### Target mean nearest-neighbour distance of TiTaC2 (C2/m) and the strain along [001] under uniaxial stress that yields it

Calculations with r2SCAN in VASP 6.6.1 determine at which strain along [001] under uniaxial stress the mean nearest-neighbour distance of TiTaC2 (C2/m) comes to 2.181 Å within 0.001 Å. The available settings are limited to 0, +0.75, +1.5 and +2.25 %.

At 0 %, the first calculation yields 2.174 Å.

So far the result is too low. From physics, stretching a crystal usually moves its atoms apart. This points to +0.75 %, and the run gives 2.181 Å. This satisfies the tolerance, and the search concludes.